We look for the pressure at which the mean nearest-neighbour distance of Na4IrO4 (I4/m) equals 2.0956 Å, allowing a tolerance of 0.0030 Å. The answer comes from calculations with PBE in CP2K 2026.2. Keep in mind that runs exist only for 0, 5, 10 and 15 GPa, so the answer must be one of these settings.

We begin at 10 GPa, where the calculation gives 2.0542 Å. The value so far is too low. Since pressure usually brings the atoms closer together, the next setting to try is 5 GPa, which gives 2.0719 Å. A straight line through the last two runs reaches the target at about −1.7 GPa. The nearest available setting is 0 GPa, which gives 2.0939 Å. This is within the tolerance, so the search ends here.